### Selecting a crystal by maximum zone-centre phonon frequency without LO shift from crystals that contain tin

Which of 11 crystals that contain tin comes to a maximum zone-centre phonon frequency without LO shift of 158 cm⁻¹, within 10 cm⁻¹? Calculations with LDA in CP2K, made one candidate at a time, answer this.

For each candidate, the mean nearest-neighbour distance was already available from earlier calculations. These values are as follows.

| candidate | structure | mean nearest-neighbour distance (Å) |
|---|---|---|
| AgSn | P-3m1 | 2.89 |
| Cs2SnI6 | Fm-3m | 3.12 |
| SiSn | R-3m | 2.52 |
| Al2CdSnO6 | P-3m1 | 1.90 |
| ZrSnSe2S2 | P2/m | 2.59 |
| SnPbSe2 | R-3m | 2.96 |
| AlCu2Sn3 | Fmm2 | 2.71 |
| ZrSnSe4 | P2/m | 2.67 |
| Si5GeSn2 | P-42m | 2.42 |
| TiSnSeS3 | P3m1 | 2.49 |
| Si2Ge3Sn | I-4m2 | 2.42 |

Earlier results show a tendency among crystals that contain tin: a larger mean nearest-neighbour distance mostly goes with a lower maximum zone-centre phonon frequency without LO shift. This served as a guide for the choice. I began with ZrSnSe2S2, which gave 309 cm⁻¹. To bring the value down, I chose AgSn, whose mean nearest-neighbour distance is larger at 2.89 Å. Its result was 159 cm⁻¹. Its value matches the target of 158 cm⁻¹ within the tolerance, so this is the crystal I was looking for.